The aim is to identify, among 14 crystals that contain sulfur, a crystal whose band gap is 2.5 eV within 0.1 eV. Calculations with HSE06 in PySCF are performed on one candidate at a time. Prior to these calculations, the structures were relaxed with PBE.

The following table lists the candidates together with their mean atomic mass, which is already known.

```
candidate,structure,mean atomic mass (u)
Ge3SnS4,Cmmm,58.10
SnPb2S3,P-3m1,104.88
Pb4TeSeS2,P2/m,137.44
Al2SeS,Pmn2_1,41.25
PbS,rock salt,119.63
SnPbTeS,C2/m,121.39
Al2CS,P3m1,24.51
ZnCdHgS3,P3m1,79.09
Sn2TeS,Pm,99.27
LaAgSO,P3m1,73.71
SnPb2SeS2,P3m1,112.70
CdS,rock salt,72.23
ZnS,zinc blende,48.72
Cd4Te2SeS,P3m1,101.98
```

Earlier results for crystals that contain sulfur show that those with a higher mean atomic mass mostly have a smaller band gap, and this tendency guides the choice of candidates.

The search begins with Pb4TeSeS2, for which the calculation gives 0.6 eV. This result is too low, so a crystal with a lower mean atomic mass is taken next: CdS, whose mean atomic mass is 72.23 u. It gives 0.9 eV. Since the value falls short of the target, the search turns to a crystal with a lower mean atomic mass, namely Al2CS (24.51 u). The result is 2.6 eV. The result matches the target of 2.5 eV, so this crystal is the one sought, found after three runs.